We looked for a crystal among 13 point defects in crystals that contain titanium whose change in volume per atom is 0.446 %, within 0.090 %, calculating one candidate at a time using r2SCAN+D3(BJ) in GPAW 26.7.0. For reference, here is the distance to the site's neighbours of every candidate, taken from previous calculations.

```
candidate   crystal structure                      defect  mean distance to neighbours (Å)
TiMoSe4                 P-6m2                      25% Nb                            2.564
ZrTiSeS3                 P3m1  As-doped, cell of 24 atoms                            2.648
TiMoTe2Se2               P3m1  Bi-doped, cell of 24 atoms                            2.889
TiSnSeS3                 P3m1  Sb-doped, cell of 24 atoms                            2.875
HfTi4Se5S5               P3m1                      20% As                            2.594
TiSnS4                  P-3m1   V-doped, cell of 24 atoms                            2.421
TiMoS4                  P-6m2                      25% Nb                            2.433
TiSnSe4                  P3m1  As-doped, cell of 24 atoms                            2.556
TiPtS4                  P-3m1  Cl-doped, cell of 24 atoms                            2.554
TiSn2Se3S3               P3m1                      25% Bi                            2.754
HfTiS4                  P-3m1  Sc-doped, cell of 24 atoms                            2.543
TiS3                   P2_1/m  Hf-doped, cell of 32 atoms                            2.596
ZrTiPt2Te8               P2/m                    12.5% Bi                            2.768
```

The choice is guided by earlier results for point defects in crystals that contain titanium. In these, crystals with a larger distance to the site's neighbours mostly also have a larger change in volume per atom. The first candidate is Cl-doped TiPtS4, whose change in volume per atom comes out at 0.794 %. Above the target, so the search turns to a smaller distance to the site's neighbours. For Sc-doped HfTiS4, with a distance to the site's neighbours of 2.543 Å, the result is 0.595 %. The result lies above the target. We therefore moved to a smaller distance to the site's neighbours and tried TiMoS4 with 25% Nb (2.433 Å), which gives 0.420 %. This crystal meets the target of 0.446 % and is the one we wanted. The search took three runs.